For AlGa2In2As5 (Cm), the minimum direct gap should reach 0.867 eV, within 0.004 eV. The strain along [001] under uniaxial stress needed is found with HSE06@PBE in GPAW 26.7.0. All structures had first been relaxed, using r2SCAN. Calculations are available only at 0, +0.5, +1 and +1.5 %.

A first run at 0 % yields 0.892 eV. At the first setting, which lies at one end of those available, the value is too high. It follows that the next candidate is +0.5 %. This run gives 0.865 eV. At +0.5 %, with 0.865 eV, the target of 0.867 eV is met after two runs.